Adjusting the strain along [110] under uniaxial stress to reach a target density in TiNi4As2 (P4_2/mnm)

Using PBE in CP2K 2026.2, I searched for the strain along [110] under uniaxial stress at which the density of TiNi4As2 (P4_2/mnm) equals 7.788 g/cm³, within a tolerance of 0.006 g/cm³. Only the settings -1.5, 0, +1.5 and +3 % can be run, and no values in between.

The starting point was 0 %, where the result was 7.833 g/cm³.

With the result too high, I relied on the fact that stretching a crystal usually lowers its density. That points towards +1.5 %, which gave 7.792 g/cm³.

With this result the target is met within the tolerance, after two runs.